The question is which of 17 films with (11-20) faces has a surface energy of 3.529 J/m², to within 0.100 J/m². The surface energy is calculated for one candidate at a time with r2SCAN in VASP. Values of mean nearest-neighbour distance already calculated for the candidates:

| candidate | crystal structure | film | mean nearest-neighbour distance (Å) |
|---|---|---|---|
| TaN(11-20) | WC type | 13.2 Å | 2.1792 |
| ZnAlSbTe(11-20) | R3m | 8.7 Å | 2.6227 |
| CuAuSnBi(11-20) | P3m1 | 8.7 Å | 2.6663 |
| MgCdSe2(11-20) | R-3m | 7.9 Å | 2.5956 |
| WMoC2(11-20) | P-6m2 | 5.8 Å | 2.0907 |
| Ga2AsP(11-20) | R3m | 3.9 Å | 2.3176 |
| LuB2(11-20) | P6/mmm | 6.4 Å | 2.0015 |
| CuIr(11-20) | R-3m | 4.0 Å | 2.5109 |
| Ag3Pd(11-20) | P-6m2 | 7.0 Å | 2.7607 |
| InAlSb2(11-20) | R3m | 6.7 Å | 2.7088 |
| InSb(11-20) | wurtzite | 4.7 Å | 2.7884 |
| GaAlN2(11-20) | P3m1 | 6.3 Å | 1.8421 |
| ScInO3(11-20) | R3m | 5.1 Å | 2.0000 |
| MgBeHgS3(11-20) | P3m1 | 3.9 Å | 2.2020 |
| Ga2In3Sb2As3(11-20) | R3m | 4.3 Å | 2.5447 |
| NaYbS2(11-20) | R-3m | 3.9 Å | 2.5770 |
| Cd2PI(11-20) | P3m1 | 4.3 Å | 2.5537 |

As a guide: in earlier results for films with (11-20) faces, a larger mean nearest-neighbour distance usually came with a lower surface energy.

1. A first run on Ag3Pd(11-20) returns a surface energy of 1.220 J/m².
2. That is too low, so a crystal with a smaller mean nearest-neighbour distance is next: TaN(11-20), whose mean nearest-neighbour distance is 2.1792 Å. It gives 3.465 J/m².

This crystal is the one sought, and the search ends.